**Search among crystals with the rock-salt structure for a given transverse speed of sound**

I want to find which of the 11 crystals with the rock-salt structure reaches a transverse speed of sound of 1.784 km/s, within 0.200 km/s. To answer this I calculate one candidate at a time with PBE in Quantum ESPRESSO.

The candidates and their volumes per atom, taken from earlier calculations, are listed below.

| candidate | volume per atom (Å³) |
|---|---|
| MoC | 10.38 |
| CdS | 20.83 |
| NiH | 6.43 |
| AlN | 8.47 |
| CaSe | 26.43 |
| TlCl | 34.61 |
| RbH | 27.67 |
| InN | 12.92 |
| ScN | 11.47 |
| NaBr | 27.53 |
| GaN | 9.73 |

Earlier results for crystals with the rock-salt structure show that those with a larger volume per atom mostly have a lower transverse speed of sound. This relation guides the choice among the candidates.

I began with GaN. Its transverse speed of sound comes out as 4.436 km/s. Since the result is above the target, I picked a crystal with a larger volume per atom: CdS, at 20.83 Å³. It gives 2.425 km/s. A linear estimate from the last two results points to a volume per atom near 24.37 Å³. The closest remaining crystal is CaSe, at 26.43 Å³, which gives 2.942 km/s. The rule of thumb fails for CaSe, whose result is further from the target. I note that volume per atom is not decisive and go on. Since the result is above the target, I picked a crystal with a larger volume per atom: TlCl, at 34.61 Å³. It gives 1.109 km/s. Below the target, so next comes RbH, whose volume per atom is smaller at 27.67 Å³. It gives 1.815 km/s. This is the crystal I was looking for, so the search ends here.